The aim is to find, among 13 crystals that contain scandium, a crystal whose band gap is 4.49 eV within 0.20 eV. Each candidate is calculated in turn with r2SCAN0 in VASP. The structures used here had earlier been relaxed with PBEsol.

The known mean atomic masses of the candidates are listed below.

```
candidate	structure	mean atomic mass (u)
LiScO2	Pnma	21
YScN2	P4/mmm	40
LaScSi2O7	C2	32
ScNbO4	P-4m2	34
YSc2AlO6	P-6m2	30
Y2ScInN4	P2/m	49
Sc2AlBiO6	P-6m2	42
Sc3InN4	Cmmm	38
Sc2AlGaSe6	R3	66
Sc2AlGaO6	Cm	28
RbMg4ScAs4	P2/m	53
LuScTa2O8	P2	59
BaSrScTaO6	P4/nmm	55
```

Earlier results for crystals that contain scandium link mean atomic mass and band gap: where the mean atomic mass is higher, the band gap is mostly smaller. This rule guides the search.

1. Sc3InN4 comes first. Its band gap is 2.87 eV.
2. Since the value is too low, Sc2AlGaO6 follows, with its lower mean atomic mass of 28 u. The result is 6.91 eV.
3. The last two results, joined by a straight line, suggest a mean atomic mass of about 34 u. Among the remaining crystals, ScNbO4 at 34 u is closest. It gives 4.39 eV.

This crystal meets the target within the tolerance, which ends the search.